Finding the biaxial strain in the (001) plane that gives WMoS4 (Pm) a chosen strain normal to the plane

Our task is to find the biaxial strain in the (001) plane for which the strain normal to the plane of WMoS4 (Pm) comes to 0.50 %, allowing a deviation of 0.05 %. The calculations are done with PBE+D3(BJ) in GPAW. The available settings are -1, -0.5, +0.5 and +1 %. Any answer therefore has to be one of these values.

Our first calculation is at +1 %. The result is −0.52 %. The result so far is too low. Since a crystal that is stretched in a plane usually gets thinner across it, the next setting should lie on the side that corrects this, so we ran −0.5 %, which gave 0.26 %.

A straight line through the last two runs reaches the target at about −0.96 %. The nearest available setting is −1 %, which gives 0.53 %. The value is within the tolerance, which completes the search after three runs.